**Picking a crystal with a given elastic constant C44 from crystals that contain yttrium**

Using PET-MAD-S 1.6+D3(BJ) in UPET, we calculate the elastic constant C44 of 11 crystals that contain yttrium one by one until one comes within 5.00 GPa of 157.06 GPa. For each candidate, the mean nearest-neighbour distance is already known from earlier calculations:

```
candidate	mean nearest-neighbour distance (Å)
YSc2N3 (P-3m1)	2.29
YSc2InN4 (R-3m)	2.29
Y4As2S3 (P-6m2)	2.74
Y5AlAs6 (P-6m2)	2.77
NaYF4 (R-3m)	2.25
KYS2 (R-3m)	2.86
YSc4N5 (I4/m)	2.21
YAgS2 (P3m1)	2.56
YAlN2 (P4/mmm)	2.28
YAlInN3 (P3m1)	2.23
YSc2AlN4 (R3m)	2.21
```

Among crystals that contain yttrium, a larger mean nearest-neighbour distance has mostly gone together with a lower elastic constant C44 in earlier results, which helps guide the choice here.

The first candidate, Y4As2S3, gives 31.02 GPa.

Too low, so the next candidate should have a smaller mean nearest-neighbour distance. We take YSc4N5 (2.21 Å) and get 156.28 GPa.

So this crystal matches within the tolerance, and the search stops here.